This memo tracks a search over 12 single layers. Target effective hole mass: 1.9 mₑ, within 0.1 mₑ. Runs use GLLB-SC in GPAW 26.7.0, one crystal at a time. The input structures had already been relaxed using rev-vdW-DF2. Earlier calculations give the band gap of each candidate:

```
candidate    band gap (eV)
PdSeO3                 2.2
Si3H                   1.5
MoS2                   2.4
Sn2BiSb3Te8            1.1
ZnSnS2                 3.0
BN                     7.9
In2BrCl                4.1
WS2                    2.5
MgSnO2                 3.6
GeSiO3                 7.2
W2Te3Se                1.7
Mo2SeS3                2.3
```

Guide for the choice: among single layers, a larger band gap has mostly come with a larger effective hole mass in earlier results.

Mo2SeS3 is calculated first and gives 0.6 mₑ. Below target. Next candidate: GeSiO3, whose band gap is larger at 7.2 eV. Result: 1.9 mₑ. This crystal fits the target 1.9 mₑ. The search ends here, after two runs.